Target: an in-plane stress of 1.692 GPa for Y2O3 (P-3m1), within 0.300 GPa. The biaxial strain in the (10-10) plane is varied, and each run is calculated with LDA in CP2K. The available settings are limited to -2, -1, +1 and +2 %.

The first run, at +2 %, gives 3.046 GPa. The result so far is too high. The search continues on the side indicated by the fact that more stretching needs more tensile stress, with −1 % giving −1.659 GPa. By linear estimate from the last two runs, the target lies at about +1.1 %. The run at +1 %, the nearest setting available, gives 1.568 GPa. This satisfies the target within tolerance, and the search ends.